To find the strain along [100] under uniaxial stress giving SiGe3O8 (P2) a maximum zone-centre phonon frequency without LO shift of 776.87 cm⁻¹ (tolerance 1.00 cm⁻¹), a series of PBE calculations was run in VASP. Only the settings 0, +1.5, +3 and +4.5 % can be run.

Run 1 at 0 % gives 786.09 cm⁻¹.

Starting from an end setting gave a result that is too high. The search therefore proceeds in the one direction left open, to +1.5 %, where the result is 777.23 cm⁻¹. This is within the tolerance, and the search ends.